This record covers a search among 11 crystals of two elements for a volume per atom of 25.8 Å³ within 0.7 Å³. The volume per atom of each candidate was calculated individually, using PBE in VASP 6.6.1. For all candidates, the mean atomic mass was available beforehand, as listed below.

<table>
<tr><th>candidate</th><th>structure</th><th>mean atomic mass (u)</th></tr>
<tr><td>AgP</td><td>WC type</td><td>69.4</td></tr>
<tr><td>TiW2</td><td>CdI2 type</td><td>138.5</td></tr>
<tr><td>HfC3</td><td>P6_3/mmc</td><td>53.6</td></tr>
<tr><td>Zr2Ta</td><td>antifluorite</td><td>121.1</td></tr>
<tr><td>In3Cu</td><td>Im-3m</td><td>102.0</td></tr>
<tr><td>BO3</td><td>Cu3Au type</td><td>14.7</td></tr>
<tr><td>LaAs</td><td>rock salt</td><td>106.9</td></tr>
<tr><td>FeB2</td><td>P6/mmm</td><td>25.8</td></tr>
<tr><td>SrB</td><td>R-3m</td><td>49.2</td></tr>
<tr><td>KF</td><td>P1</td><td>29.0</td></tr>
<tr><td>Si2N</td><td>R-3m</td><td>23.4</td></tr>
</table>

The candidates were ordered using a trend found in earlier results for crystals of two elements: those with a higher mean atomic mass mostly had a larger volume per atom. The first candidate was AgP, with a volume per atom of 19.2 Å³. Too low. The next candidate, LaAs, had a higher mean atomic mass (106.9 u) and gave 29.7 Å³. The last two results, joined by a straight line, indicated a mean atomic mass of roughly 93.0 u. The next candidate was In3Cu (102.0 u), giving 25.3 Å³. This crystal matched the requirement, and the search ended after three runs.